### Workflow record: transverse strain of La2Zr2O7 (Fd-3m) controlled by strain along [111] under uniaxial stress

For La2Zr2O7 (Fd-3m), the strain along [111] under uniaxial stress was sought at which the transverse strain equalled 0.136 % to within 0.030 %. The runs used PET-OMat-S in UPET 0.3.1. The workflow allowed runs at -1, -0.5, +0.5 and +1 % and at no other settings.

At −1 %, the first run gave 0.268 %.

Because a crystal that is stretched in one direction usually shrinks across it, a result that was too high indicated which side to search next. The workflow ran −0.5 % and obtained 0.132 %.

This value was accepted as within the tolerance, which ended the search.